In this protocol the change in volume per atom of 11 lanthanum-doped crystals is calculated one crystal after the other with PBEsol in VASP 6.6.1 until one of them reaches 5.0 % within 0.2 %.

The starting point is the distance to the site's neighbours of the candidates, taken from earlier calculations and given in the following table.

```
candidate  crystal structure                                                                defect  mean distance to neighbours (Å)
NaCu2            cubic Laves                                            La-doped, cell of 24 atoms                             3.05
GdBi2IO4              P4/mmm                                            La-doped, cell of 32 atoms                             2.48
MgZn3O4                 Amm2                                            La-doped, cell of 32 atoms                             2.27
BaRh2            cubic Laves                                            La-doped, cell of 24 atoms                             3.18
Y4As2S3                P-6m2                                            La-doped, cell of 27 atoms                             2.74
YB2C2                 P4/mbm                                            La-doped, cell of 40 atoms                             2.75
MgHfTiO5                C2/m                                            La-doped, cell of 48 atoms                             2.35
MgZnO2                   R3m                                            La-doped, cell of 32 atoms                             2.24
MgZn2O3                I-4m2                                            La-doped, cell of 30 atoms                             2.26
SrCd2As2               P-3m1  La-doped, +1.2% biaxial strain in the (0001) plane, cell of 30 atoms                             3.10
Ba2ZrPbO6              Fm-3m                                            La-doped, cell of 40 atoms                             2.87
```

The choice of candidate follows a trend seen in earlier results for lanthanum-doped crystals: where the distance to the site's neighbours is larger, the change in volume per atom is mostly smaller. For La-doped MgHfTiO5, with which the search opens, the result is 1.9 %. Since the result lies below the target, we turn to a crystal with a smaller distance to the site's neighbours, namely La-doped MgZnO2 at 2.24 Å. It gives 5.0 %. This lies within the tolerance around the target of 5.0 %, so this crystal is the one sought, found after two runs.